### Which biaxial strain in the (0001) plane gives GaSe (P6_3/mmc) the effective electron mass we want?

The goal is to find the biaxial strain in the (0001) plane that brings the effective electron mass of GaSe (P6_3/mmc) to 0.101 mₑ, with a tolerance of 0.003 mₑ. Each run is a PBE+D3(BJ) calculation in GPAW. You can only run the calculation at the following settings: -2.4, 0, +1.2 and +2.4 %.

Starting at 0 %, we obtain 0.107 mₑ. The value lies above the target, and one run alone does not show the direction. So we also calculate at +2.4 % and get 0.071 mₑ.

One of the runs at 0 % and +2.4 % is above the target and the other below, so we go to +1.2 % in between. The result is 0.093 mₑ. So 0 % and +1.2 % bracket the target of 0.101 mₑ, yet neither result is close enough. The nearer one is 0 %, giving 0.107 mₑ. If we draw a straight line between the two results, it reaches the target at roughly +0.5 %.

To keep track, every run mentioned above is listed here in the order in which it was made.

```json
[
  {"strain (%)": 0, "electron mass (mₑ)": 0.107},
  {"strain (%)": 2.4, "electron mass (mₑ)": 0.071},
  {"strain (%)": 1.2, "electron mass (mₑ)": 0.093}
]
```